Using PBEsol in VASP 6.6.1, we search for the strain along [001] under uniaxial stress at which the mean nearest-neighbour distance of Sr2RuSnO6 (I4/m) equals 2.1131 Å, give or take 0.0007 Å. Calculations are available only at -1.6, -0.8, 0, +0.8 and +1.6 %, so the answer has to be one of these settings.

At 0 %, the starting point, the result is 2.1076 Å. With the value too low, the relevant fact is that stretching a crystal usually moves its atoms apart. Accordingly the next run uses +0.8 %, giving 2.1108 Å. A linear estimate based on the last two results gives about +1.38 %. The closest setting available is +1.6 %, and there the result is 2.1129 Å. That is close enough to 2.1131 Å, and the search stops after three runs.